We search 9 crystals of space group Ima2 for a shear modulus of 13.44 GPa, within 0.60 GPa, running SevenNet-0 in SevenNet on a single candidate at each step. Earlier calculations provide the following values of the formation energy for the candidates.

| candidate | formation energy (eV/atom) |
|---|---|
| GaInSb2 | -0.12 |
| MgZn2CdO4 | -1.61 |
| ZnCuO2 | -0.93 |
| PtSnSeS3 | -0.33 |
| Al2SbAs | -0.32 |
| Al3InSbAs3 | -0.35 |
| HgSnTeSe | -0.18 |
| GeSnSeS3 | -0.30 |
| Al3BSbAs3 | -0.16 |

The search draws on earlier results for crystals of space group Ima2, which show that a higher formation energy mostly comes with a lower shear modulus.

The first candidate is Al2SbAs, with a shear modulus of 22.05 GPa.

Since the value is too high, the next choice is GaInSb2, with a higher formation energy of -0.12 eV/atom. The calculation returns 12.97 GPa.

This meets the target of 13.44 GPa, and the search stops after two runs.